A search was made for the biaxial strain in the (0001) plane that brought the volume per atom of Os (hcp) to 13.53 Å³, within 0.03 Å³, using calculations with PBEsol in ABINIT 10.8.3. The calculations were restricted to -1.6, -0.8, 0, +0.8 and +1.6 %, and no other settings were available.

The search began at +0.8 %, where the result was 14.04 Å³.

The current value was too high, and because stretching a crystal usually gives it more volume, the search turned to the side this implied. At -0.8 % the result was 13.70 Å³.

A linear estimate from the last two runs placed the target near -1.60 %. The run was made at the closest available setting, -1.6 %, and gave 13.53 Å³.

This value satisfied the tolerance set for the target, and the search finished after three runs in total.